### Adjusting pressure to obtain a given volume per atom for MgCu2SnS4 (P-3m1)

At which pressure does the volume per atom of MgCu2SnS4 (P-3m1) come to 21.27 Å³, within 0.10 Å³? I settle this with PBE calculations in the unnamed plane-wave code. The set of settings I can compute is fixed to 0, 2, 4 and 6 GPa, and no other setting can be checked.

Run 1 is at 0 GPa. It gives 23.31 Å³. The result so far is too high. Since pressure lowers the volume per atom, I move to 4 GPa, which gives 21.27 Å³. This is within the tolerance, so I stop here.